The pressure required for a given minimum direct gap of GeSn2N4 (Pm)

The question considered here is at which pressure the minimum direct gap of GeSn2N4 (Pm) reaches 0.61 eV, to within 0.01 eV. It is answered by calculations with PBEsol in VASP. Calculations can be performed only at the following settings: 0, 2, 4 and 6 GPa.

The search begins at 0 GPa, where the value obtained is 0.48 eV. A value that is too low at the extreme setting used first confines the search to one side. Accordingly, the next run is made at 4 GPa and gives 0.57 eV.

A straight line through the last two runs reaches the target at about 5.8 GPa. The nearest available setting is 6 GPa, which gives 0.60 eV. This result agrees with the target of 0.61 eV within the tolerance, and the search ends after three runs.